Finding the thickness of a film with (110) faces that gives CdTe (zinc blende) its target band gap

We want the thickness of a film with (110) faces at which the band gap of CdTe (zinc blende) comes to 1.03 eV, give or take 0.02 eV, and we are finding it with PBEsol in the unnamed code. The available settings are 6.9, 11.5, 16.1 and 20.6 Å, and nothing in between can be run.

We started at 16.1 Å and got 1.14 eV. That is too high, and one run doesn't tell us which way to go, so we tried 6.9 Å next. It gives 1.51 eV.

That step went the wrong way, so we crossed to the other side, at 20.6 Å. It gives 1.03 eV. That is within the tolerance, so the search ends here after three runs.